We look for the biaxial strain in the (110) plane that brings the density of GeS2 (I-42d) to 3.24 g/cm³, with a tolerance of 0.01 g/cm³, using PBEsol calculations in GPAW 26.7.0. Calculations can only be run at the following settings: -1.2, 0, +1.2 and +2.4 %.

The first run, at -1.2 %, gives 3.28 g/cm³.

The current value is too high, and stretching a crystal usually lowers its density. This points towards 0 %, where the result is 3.24 g/cm³.

This result is close enough to the target, so no further runs are needed.